To find the thickness of a film with (11-20) faces at which HgTe (wurtzite) has an ionisation energy of 4.892 eV (within 0.010 eV), I did a series of PBEsol runs with PySCF 2.15.1. We can run at 4.6, 6.9, 9.2 and 11.5 Å, but not at anything in between or beyond those.

To begin with I did a run at 9.2 Å and got 4.967 eV. Since the result is above the target and one run says nothing about the direction, I ran a second calculation at 4.6 Å, which came to 5.148 eV. Moving that way made matters worse, so the next run was on the other side, at 11.5 Å, and it came out at 4.889 eV. That falls within the tolerance, so no further runs were needed.